### Adjustment of biaxial strain in the (001) plane to reach a set mean nearest-neighbour distance for Ga2SbP (P-4m2)

The question was at which biaxial strain in the (001) plane the mean nearest-neighbour distance of Ga2SbP (P-4m2) would be 2.475 Å, with a tolerance of 0.001 Å. It was answered by runs with PBE+D4 in CP2K 2026.2. Calculations could be carried out only at 0, +0.5, +1 and +1.5 %.

A first calculation at 0 % yielded 2.465 Å. The result up to this point was too low. Because stretching a crystal usually moves its atoms apart, the setting was changed to +1 %. This gave 2.475 Å. The result lay within the tolerance around the target of 2.475 Å, so no further run was made.